Among 12 crystals that contain germanium, we look for a maximum zone-centre phonon frequency without LO shift of 252 cm⁻¹ within 10 cm⁻¹, computing each candidate with PET-OMAD-S in UPET.

For each candidate we already know the mean atomic mass, given below:

```
candidate      structure  mean atomic mass (u)
TiPtGe      half-Heusler                105.19
SiGe7              P-4m2                 67.06
Si4GeSnP8             Pm                 39.39
Si5Ge              P-3m1                 35.51
SiGe11                Cm                 68.92
Ge8Se5S3            P2/m                 67.00
ZnAg2GeTe4           I-4                108.02
CdGeN2              P3m1                 53.26
W2GeSn3               Cm                132.74
WSiGe               Cmmm                 94.85
Si9Ge                R3m                 32.54
ZrSi5Ge6            Pmm2                 55.62
```

Among crystals that contain germanium, a higher mean atomic mass has mostly gone together with a lower maximum zone-centre phonon frequency without LO shift in earlier results, and the search makes use of this.

The search opens with CdGeN2. Its maximum zone-centre phonon frequency without LO shift is 839 cm⁻¹. To lower the result, we pick W2GeSn3, whose mean atomic mass is higher at 132.74 u. The calculation gives 233 cm⁻¹. Too low. Next comes TiPtGe, with a lower mean atomic mass of 105.19 u. We obtain 245 cm⁻¹. The result lies within the tolerance. We take this crystal as the answer and end the search.